Finding the share of V replaced by Nb that gives VMoS4 (single layer) a chosen mean nearest-neighbour distance

I wanted to know at which share of V replaced by Nb the mean nearest-neighbour distance of VMoS4 (single layer) reaches 2.3975 Å, within 0.0030 Å. I answered this with calculations using r2SCAN in the unnamed plane-wave code. The answer has to come from runs at 0, 33.3, 66.7 and 100 %, as I cannot run at any other setting.

I started at 0 %, which gives 2.3618 Å. The first run was at an extreme setting and gave a value that was too low. Only settings on one side of it remain, so I continued with 66.7 %, which gives 2.3960 Å. This is within the tolerance, so I ended the search here.